Goal: find the shear strain between [1-100] and [0001] at which Co (hcp) has a mean nearest-neighbour distance of 2.450 Å, within 0.002 Å. We use PET-OMat-S calculations in UPET. The data set covers 0, +1.5, +3 and +4.5 % and no other settings.

Run 1 is at 0 %. The result is 2.469 Å.

The first result, from an end setting, was too high. Settings on one side are all that is left. We try +3 % next. The result is 2.435 Å.

A straight line through the last two runs reaches the target at about +1.7 %. The nearest available setting is +1.5 %. It gives 2.451 Å.

This is within the tolerance. The search ends here.